# Adjustment of the pressure for a chosen density of MnNi (Amm2)

Calculations with GPAW at the PBEsol level were used to find the pressure for which the density of MnNi (Amm2) lies within 0.1 g/cm³ of 9.4 g/cm³. I could run the calculations only at the following settings: 0, 5, 10 and 15 GPa.

The starting point was 0 GPa, where the value came out as 8.8 g/cm³.
The last result was too low, and because pressure raises the density, the following run used 5 GPa. It returned 9.0 g/cm³.
A linear estimate from the last two results puts the target near 15.0 GPa. I used the closest available setting, 15 GPa, which gave 9.4 g/cm³.
I reached the target after three runs: 15 GPa gives 9.4 g/cm³.